Among 11 crystals that contain platinum, which one has a volume per atom of 17.089 Å³, within 0.200 Å³? We calculate the volume per atom one candidate at a time with r2SCAN in the unnamed plane-wave code.

For every candidate the mean atomic mass is already known, and here it is:

| candidate | structure | mean atomic mass (u) |
|---|---|---|
| Mn2Fe2Ni7Pt5 | P2 | 100 |
| Fe4CoNi2Pt | P4/mmm | 74 |
| MnCo2Ni2CuPt2 | P4/mmm | 93 |
| VPt3 | I4/mmm | 159 |
| FeNi4Pd2Pt | P4mm | 87 |
| Al6Pt5Ru | C2/m | 103 |
| Y4Pt4GeSn3 | P-43m | 130 |
| TiAu7Pt | Imm2 | 180 |
| NiPtGe | P4/nmm | 109 |
| Ta8NiPt3 | P422 | 174 |
| Li2Pd2PtSN8 | C2/m | 40 |

So, going by earlier results for crystals that contain platinum, a higher mean atomic mass mostly means a larger volume per atom, and that is how the candidate is chosen.

Our first pick is Fe4CoNi2Pt. It comes out at 11.989 Å³. We're below the target, so we pick VPt3, whose mean atomic mass of 159 u is higher. That gives 14.728 Å³. The value is too low. The next choice is therefore TiAu7Pt, which has a higher mean atomic mass of 180 u, and its result is 17.166 Å³. With 17.166 Å³, TiAu7Pt meets the target of 17.089 Å³. The search took three runs.